### Selecting from films with (110) faces by ionisation energy

We search 13 films with (110) faces for an ionisation energy of 5.1 eV within 0.2 eV, calculating each candidate separately with r2SCAN in the unnamed plane-wave code. The table below shows the band gap of each candidate, as found in earlier calculations.

```
candidate       crystal structure                   film  band gap (eV)
Ba2FeBiO6(110)              Fm-3m                  5.8 Å          1.207
Na3Bi(110)                  Fm-3m                 16.1 Å          0.163
CdS(110)              zinc blende                 18.5 Å          1.783
ZrO2(110)                  P2_1/c                  7.3 Å          4.307
WSiO4(110)                 I4_1md                  4.3 Å          0.901
Mg2V2O7(110)                 C2/m                 10.1 Å          3.231
InP(110)                        –  8 Å, P at the surface          1.615
ZnMoO4(110)                  P2/c                 10.8 Å          2.644
AlGaInP3(110)              C222_1                 10.6 Å          0.914
K2NaAlF6(110)               Fm-3m                  8.6 Å          6.318
LiH(110)                rock salt                  8.5 Å          3.807
Mg2Ge(110)           antifluorite                 11.2 Å          0.479
TiO2(110)                P4_2/mnm                 16.2 Å          2.018
```

This trend holds for films with (110) faces in earlier results: as the band gap gets larger, the ionisation energy mostly gets higher. It guides which candidate comes next. First, we calculate Mg2V2O7(110) and obtain 7.8 eV. The result exceeds the target. We pick Na3Bi(110), with a smaller band gap of 0.163 eV, and obtain 3.4 eV. A linear estimate through the last two results gives a band gap of about 1.348 eV for the target. Ba2FeBiO6(110), at 1.207 eV, comes closest among those left and yields 5.5 eV. The last two results, joined by a straight line, point to a band gap of about 1.008 eV. Of the candidates left, AlGaInP3(110) lies closest with 0.914 eV. It gives 5.2 eV. AlGaInP3(110) meets the target with 5.2 eV, after four runs.